The task is to find the strain along [010] under uniaxial stress at which La3Al3N2O6 (Cm) has a volume per atom of 15.459 Å³, within 0.020 Å³. The runs use MACE-MPA-0 in MACE 0.3.16. At settings other than -3, -1.5, 0, +1.5 and +3 %, no runs are possible.

To begin, 0 % is tried, giving 15.376 Å³. Next step: +1.5 %, chosen because the value is too low and stretching a crystal usually gives it more volume. This run gives 15.467 Å³.

This is within the tolerance, so the search ends here. For exactly 15.459 Å³, interpolation between the runs suggests about +1.37 %.